**Finding the strain along [111] under uniaxial stress that gives Co (fcc) the wanted volume per atom**

We want to find the strain along [111] under uniaxial stress that brings the volume per atom of Co (fcc) to 10.96 Å³, within 0.01 Å³. The volume per atom is calculated with PBE, using the unnamed code. The available settings are limited to 0, +0.5, +1 and +1.5 %, and no runs are possible between or beyond them.

We start at 0 %, which gives 10.93 Å³. With the result too low, the choice of the next setting follows from the fact that stretching a crystal usually gives it more volume. Running +1 % gives 10.99 Å³.

A straight line through the last two runs reaches the target at about +0.50 %. The nearest available setting is +0.5 %, which gives 10.96 Å³. With this result inside the tolerance, the search for 10.96 Å³ is complete after three runs.